The question here was which of the 11 crystals that contain boron reaches a minimum direct gap of 11.414 eV to within 0.200 eV. I used PBE0@PBE in GPAW and calculated the candidates one after the other. The atomic positions and cell shapes come from a relaxation that I had done before with r2SCAN.

Since the mean atomic mass was already available for all candidates, I collected it in this table.

| candidate | structure | mean atomic mass (u) |
|---|---|---|
| B3As2N | Imm2 | 32.7 |
| Al2BAsP2 | Imm2 | 33.6 |
| BN | zinc blende | 12.4 |
| AlIn2BN4 | Pm | 40.4 |
| In2BAsP2 | Imm2 | 62.9 |
| AlGa2BN4 | Pm | 29.2 |
| Al2InBP4 | P3m1 | 37.9 |
| Ga3In2B3N8 | Pm | 36.5 |
| In3BN4 | Pm | 51.4 |
| B2SbP | R3m | 43.6 |
| SrAl2B2O7 | R32 | 22.9 |

Since earlier results for crystals that contain boron show that a higher mean atomic mass mostly means a smaller minimum direct gap, I used the mean atomic mass to decide where to look next.

The first candidate I calculated was In2BAsP2, and its minimum direct gap came out as 1.894 eV. The value was too low. I therefore picked SrAl2B2O7, with a lower mean atomic mass of 22.9 u, and got 7.238 eV. To bring the result up, I went to BN, which has a lower mean atomic mass (12.4 u). Its result was 11.330 eV. I took this crystal as the answer, having made three runs.